**Crystals that contain indium with a specified formation energy**

Problem: which of 12 crystals that contain indium has a formation energy of −0.945 eV/atom within 0.050 eV/atom? The formation energy is calculated one candidate at a time with SevenNet-l3i5 in SevenNet 0.13.0.

For each candidate, the mean nearest-neighbour distance is available from earlier calculations. The values are these:

| candidate | structure | mean nearest-neighbour distance (Å) |
|---|---|---|
| AlIn5As4P2 | Pmm2 | 2.56 |
| YScGaInN4 | R3m | 2.28 |
| La2In8Rh | P4/mmm | 3.09 |
| Sc4InN5 | I4/mmm | 2.25 |
| AlInCu2Se4 | P-3m1 | 2.36 |
| GaIn4As5 | R3m | 2.62 |
| InSn | C2/m | 3.32 |
| Ga2InSb3 | Cmc2_1 | 2.72 |
| Sc2InN3 | P-3m1 | 2.28 |
| YSc2In2N5 | Cmmm | 2.30 |
| AlIn3As4 | Pmm2 | 2.58 |
| GaInO3 | R3c | 2.00 |

Earlier results for crystals that contain indium show that those with a larger mean nearest-neighbour distance mostly have a higher formation energy. This guides the choice of the next candidate.

Starting with AlIn3As4, the calculated formation energy is −0.298 eV/atom.

The result exceeds the target. The next candidate has a smaller mean nearest-neighbour distance: Sc4InN5 (2.25 Å), giving −1.491 eV/atom.

From a straight line through the two latest results, the mean nearest-neighbour distance sought is about 2.40 Å, so AlInCu2Se4, whose mean nearest-neighbour distance of 2.36 Å is nearest among those remaining, is calculated next. It gives −0.353 eV/atom.

A linear estimate gives about 2.30 Å for the mean nearest-neighbour distance required. Among the candidates not yet calculated, YSc2In2N5 is closest at 2.30 Å. Its result is −0.960 eV/atom.

The tolerance is met, and this crystal is the one looked for. The search took four runs.